Finding the biaxial strain in the (0001) plane at which BaCd2P2 (P-3m1) has a desired band gap

To establish the biaxial strain in the (0001) plane at which the band gap of BaCd2P2 (P-3m1) equaled 0.761 eV to within 0.008 eV, a series of PBE calculations was run in Elk 10.4.9. Only the settings -0.8, 0, +0.8 and +1.6 % were available for the calculations.

The search began at 0 %, which gave 0.741 eV. With the value below the target and only one run available, the direction was unknown. A second run at +0.8 % gave 0.671 eV.

The last step went in the wrong direction, so the next run was made on the other side, at −0.8 %. It gave 0.763 eV. This met the target of 0.761 eV within the tolerance, completing the search after three runs. Interpolated between the runs, the value of 0.761 eV corresponded to a setting of about −0.727 %.